My aim was to find the biaxial strain in the (001) plane for which the band gap of Al3GaSb2P2 (P-4m2) comes to 0.679 eV with an accuracy of 0.005 eV. I did this with PBE+D3(BJ) in Quantum ESPRESSO. For the geometry of each crystal I used structures relaxed earlier with PBE. I could only run the calculations at 0, +1, +2 and +3 %.

For a starting point I chose +1 %. This gave 0.760 eV.

The first result was too high. To see which direction would bring it down, I also calculated at +2 % and got 0.725 eV.

A linear estimate from the last two runs put the target at about +3.3 %. I could not use that value exactly, so I ran +3 % instead and obtained 0.681 eV.

That is close enough to the target of 0.679 eV, and the search ended after three runs.